Here we look for the biaxial strain in the (0001) plane at which the volume per atom of Ge (P6_3/mmc) equals 24.007 Å³, within 0.007 Å³, based on CHGNet 0.3.0 calculations in the chgnet package. Runs are available only at the following settings: 0, +0.75, +1.5 and +2.25 %.

The first run, at 0 %, gives 23.873 Å³. The value so far is too low. Since stretching a crystal usually gives it more volume, the next setting to try is +1.5 %, and it gives 23.919 Å³.

The last step went the right way but not far enough, so the next run goes further, to +2.25 %. It gives 24.007 Å³. That is within the tolerance, so the search ends here.